The aim is the strain along [100] under uniaxial stress giving GaAl3As4 (Amm2) a uniaxial stress of -1.2 GPa, within 0.2 GPa, found by GFN1-xTB calculations in tblite. The runs are restricted to -3, -1.5, +1.5 and +3 %.

Initially, at -3 %, the value is -2.6 GPa. The result is too low, and because more stretching needs more tensile stress, the correction points toward -1.5 %. The run there gives -1.2 GPa. As this lies within the tolerance, no further runs are needed. The search took two runs.